Searching crystals that contain scandium for a target effective hole mass

Among 11 crystals that contain scandium, we seek one whose effective hole mass is 0.325 mₑ, within 0.040 mₑ. Calculations with r2SCAN in VASP 6.6.1 check the candidates one at a time.

Earlier calculations supply one number per candidate: its band gap. The table gives these numbers.

```
candidate  structure  band gap (eV)
YSc4N5          C2/m           0.39
Sc2BN3          P3m1           2.00
ScGaIn2N4       R-3m           1.66
ScAlO3          Imma           4.00
YSc2GaN4        Cmmm           0.90
Sc2Sn2Se5         Cm           0.73
LaLuYScO6         R3           4.42
Sc2AlN3        P-3m1           0.77
ScAlInN3        Imm2           2.36
YSc2InN4        P2/m           1.21
LuSc2AlN4      I-4m2           0.65
```

The choice follows a trend seen in earlier results for crystals that contain scandium. In these crystals, the effective hole mass mostly rises with the band gap. A larger band gap usually means a larger effective hole mass.

For LaLuYScO6, the first candidate, the effective hole mass is 1.379 mₑ. To bring the value down, we need a smaller band gap. ScGaIn2N4 has 1.66 eV and gives 0.467 mₑ. Fitting a straight line to the last two results gives a band gap of about 1.23 eV. So YSc2InN4 is next, at 1.21 eV. Its result is 0.437 mₑ. The result is above the target. We turn to a crystal with a smaller band gap: Sc2AlN3, at 0.77 eV. Its result is 0.433 mₑ. That is too high. So the next crystal should have a smaller band gap. We pick YSc4N5, with 0.39 eV. It gives 0.356 mₑ. That is close enough to 0.325 mₑ. The search among the crystals ends here.